## Finding the share of Pt replaced by Au that gives TiPt8 (I4/mmm) a chosen distance to the site's neighbours

We want to find the share of Pt replaced by Au at which TiPt8 (I4/mmm) has a distance to the site's neighbours of 2.778 Å, give or take 0.001 Å. To do so, we run calculations with EAM in LAMMPS. The calculations can only be carried out at a fixed set of settings, namely 0, 4.17, 6.25 and 12.5 %.

The first run, at 12.5 %, gives 2.803 Å. The first run already used a setting at one end of the available range, and its result came out too high. That leaves only settings on one side to try, so the next run uses 4.17 %. It gives 2.796 Å. The last step went the right way but not far enough, so the next run is at 0 %, further on. It gives 2.779 Å. This is close enough to the target of 2.778 Å, so the search stops after three runs.